## HgSe (zinc blende): finding the biaxial strain in the plane normal to [111] that gives the wanted shortest interatomic distance

Goal: a shortest interatomic distance of 2.628 Å for HgSe (zinc blende), within 0.001 Å, by adjusting the biaxial strain in the plane normal to [111]. Calculations: LDA, the unnamed code. Runs are possible at -2.5, -2.08, -1.67, -0.83, -0.42, 0, +0.42, +0.83, +1.25, +1.67, +2.08 and +2.5 % and at no other settings.

I began with -2.5 % and got 2.598 Å. The result so far is too low. Since stretching a crystal usually moves its atoms apart, I moved to +0.42 %, which gives 2.629 Å. That is close enough to 2.628 Å, so I ended the search here. Interpolated between runs, 2.628 Å falls at roughly +0.326 %.